Calculations with PBEsol in CP2K 2026.2 are carried out on 17 crystals that contain tantalum, one at a time, to find one with a transverse speed of sound of 3.32 km/s, within 0.08 km/s.

For all candidates, the mean nearest-neighbour distance has already been calculated. The values are collected below.

```
candidate     structure  mean nearest-neighbour distance (Å)
BaTaNO2          P4/mmm                                 2.21
TaN               P-62m                                 2.07
TaAs              P-62m                                 2.52
Ta2PC          P6_3/mmc                                 2.29
TaC           NiAs type                                 2.26
TaPbNO2          P4/mmm                                 2.18
Ta2S5              C2/m                                 2.29
HfTaC2           P4/mmm                                 2.25
BaTaAsO2         P4/mmm                                 2.36
BaTaPO2          P4/mmm                                 2.33
LiTa2AgO6            R3                                 1.99
TaCd3        Cu3Au type                                 3.00
TaNbRu2          P4/mmm                                 2.70
TaFeSb     half-Heusler                                 2.56
TaCoSn     half-Heusler                                 2.57
Na2TaNbO6         Fm-3m                                 2.13
TaPt             P4/mmm                                 2.79
```

Earlier results for crystals that contain tantalum show that those with a larger mean nearest-neighbour distance mostly have a lower transverse speed of sound. This relation is used to guide the choice of candidates.

TaCd3 is taken as the first candidate. The calculated transverse speed of sound is 2.19 km/s.

This is too low, so a crystal with a smaller mean nearest-neighbour distance is chosen next: TaCoSn, with a mean nearest-neighbour distance of 2.57 Å. It gives 2.77 km/s.

On a linear estimate from the last two results, the target corresponds to a mean nearest-neighbour distance of about 2.16 Å. The candidate nearest to this is TaPbNO2, at 2.18 Å, and the calculation gives 3.28 km/s.

With this result the search is complete after three runs. The crystal matches 3.32 km/s within the tolerance.